## Tuning the mean nearest-neighbour distance of Ni7PdSi8 (Cm) by biaxial strain in the (010) plane

Target: mean nearest-neighbour distance of Ni7PdSi8 (Cm) equal to 2.287 Å, tolerance 0.001 Å. Variable: biaxial strain in the (010) plane. Method: PBEsol. Program: VASP. Runs are available only at the following settings: -1, 0, +1 and +2 %.

At 0 %, the calculated value is 2.280 Å. As stretching a crystal usually moves its atoms apart, a value that is too low indicates on which side to continue. The next run uses +2 % and yields 2.287 Å. This meets the target within the tolerance, which concludes the search.